# Finding a target band gap among crystals that contain aluminium

Which of 15 crystals that contain aluminium has a band gap of 1.2 eV, within 0.2 eV? We calculate the band gap with r2SCAN in VASP, one candidate at a time. Before these calculations, we relax the crystal structures with PBE.

Our starting point is the mean atomic mass of each candidate, listed below.

```
candidate	mean atomic mass (u)
La3AlO6 (P3m1)	53.97
ScAlO3 (I4/mcm)	23.99
Al2RuBiO6 (R3)	46.00
Al2NiAg (R3m)	55.13
AlGaCuO4 (R3m)	32.04
AlB5N6 (P31m)	13.76
ScAlO3 (R3m)	23.99
YSc2Al2P5 (R3m)	38.77
NbAlPb2O6 (P4/mmm)	63.03
Li2Al3AuO6 (C2/m)	32.32
Sc3AlO6 (R3)	25.78
AlPt (P2_13)	111.03
AlGaAg2S4 (Ama2)	55.09
AlCu (C2/m)	45.26
Al4CuPt (P4/mmm)	61.09
```

The choice follows a trend seen in earlier results for crystals that contain aluminium. Those with a higher mean atomic mass mostly have a smaller band gap. First we calculate Sc3AlO6, which gives a band gap of 4.9 eV. We need a lower value, so we choose NbAlPb2O6, with a higher mean atomic mass of 63.03 u. Its result is 1.2 eV. This crystal meets the requirement, and we end the search.